# Choosing the biaxial strain in the (001) plane at which InHF2 (P4/mmm) attains a required minimum direct gap

We want the biaxial strain in the (001) plane at which InHF2 (P4/mmm) has a minimum direct gap of 2.663 eV, within 0.030 eV. To find it, runs are made with r2SCAN in VASP 6.6.1. All structures had first been relaxed with PBE, and the calculations were then done on them. A run may be requested at -1.5, 0, +1.5 and +3 %, but not at any other setting.

We begin at 0 %, which gives 2.854 eV. The result exceeds the target, but it does not tell us which way to go. A second run at +3 % gives 2.505 eV. Drawing a straight line through the last two results, we expect the target at about +1.6 %. The nearest setting we can use is +1.5 %. It gives 2.680 eV. Since this is close enough to 2.663 eV, the search ends at this point.

For reference, the runs are gathered below in the sequence in which they were performed.

| strain (%) | minimum direct gap (eV) |
|---|---|
| 0 | 2.854 |
| 3 | 2.505 |
| 1.5 | 2.680 |